The task is to find, among 12 crystals that contain tellurium, one with a density of 7.1 g/cm³ to within 0.1 g/cm³. I run LDA in CP2K for one candidate after another. Below, each candidate is listed with its mean atomic mass, which I already have.

| candidate | mean atomic mass (u) |
|---|---|
| AlGaCdTe4 (I-4) | 103 |
| In4TeSe2S (R3m) | 97 |
| As2Te (P4/nmm) | 92 |
| Cd4Te2SeS (P-42m) | 102 |
| HgCdTe2 (R-3m) | 142 |
| MgHg2Te2S (Imm2) | 119 |
| CdHgTeS (P3m1) | 118 |
| Hg6Te2Se3S (P3m1) | 144 |
| Cd4TeSeS2 (Pmm2) | 90 |
| GeSnTeSe (R3m) | 99 |
| GaInTe2 (P4/mmm) | 110 |
| InBi2SbTe4S2 (Pm) | 123 |

For crystals that contain tellurium, earlier results link a higher mean atomic mass to a higher density in most cases. I pick candidates with this in mind.

For Cd4Te2SeS, the first candidate, the density comes out as 5.7 g/cm³.

Below the target. A crystal with a higher mean atomic mass comes next, InBi2SbTe4S2 with 123 u, giving 7.0 g/cm³.

This is the crystal I was looking for, so the search ends here.